Aim: find the pressure at which Al2SeS (P-6m2) has a density of 3.230 g/cm³, within 0.010 g/cm³, using r2SCAN+D3(BJ) in GPAW 26.7.0. Settings are limited to 0, 1, 2 and 4 GPa.

Starting at 0 GPa gives 2.942 g/cm³. The current result is too low. This points to 1 GPa, because pressure raises the density, and the run at 1 GPa gives 3.035 g/cm³. Drawing a straight line through the last two results puts the target near 3.1 GPa. The closest available setting is 4 GPa, which gives 3.228 g/cm³. The target, 3.230 g/cm³, is reached within tolerance, so the search ends here after three runs.